### Locating the share of Ti replaced by Cr at which Ti2CuS4 (spinel) attains a target formation energy

At which share of Ti replaced by Cr does Ti2CuS4 (spinel) attain a formation energy of −1.236 eV/atom (tolerance 0.030 eV/atom)? This is addressed with PBEsol calculations performed in VASP 6.6.1. Calculations are available only at the following settings: 0, 25, 50, 75 and 100 %.

The first setting, 25 %, yields −1.090 eV/atom. This is above the target. A second run at 50 % establishes the direction and gives −0.949 eV/atom. The result moved further from the target, so the setting is reversed to 0 %, yielding −1.232 eV/atom. This lies within the tolerance, and the search ends.